Here the question is which crystal among 11 crystals of space group I-42d that contain tellurium reaches an elastic constant C11 of 66 GPa, within 1 GPa. We calculate the elastic constant C11 candidate by candidate with PBEsol in VASP.

The table below lists the formation energy of every candidate, taken from earlier calculations.

```
candidate  formation energy (eV/atom)
Hg2TeSe                       -0.1684
Al2TeC                        -0.1502
Mg2TeS                        -1.0948
AlCuTe2                       -0.2935
MgCdTe2                       -0.5976
GaAgTe2                       -0.2268
AlAuTe2                       -0.2340
LiGaTe2                       -0.5789
AlAgTe2                       -0.2954
GaCuTe2                       -0.2394
GaAuTe2                       -0.1817
```

We can guide the search with a trend seen in earlier results for crystals of space group I-42d that contain tellurium: where the formation energy is higher, the elastic constant C11 is mostly higher as well.

As a first candidate we take MgCdTe2, which gives 49 GPa.

Too low. A crystal with a higher formation energy should bring us closer, so we try AlAgTe2 with -0.2954 eV/atom, which gives 66 GPa.

The search among the crystals is complete, since this one meets the target of 66 GPa.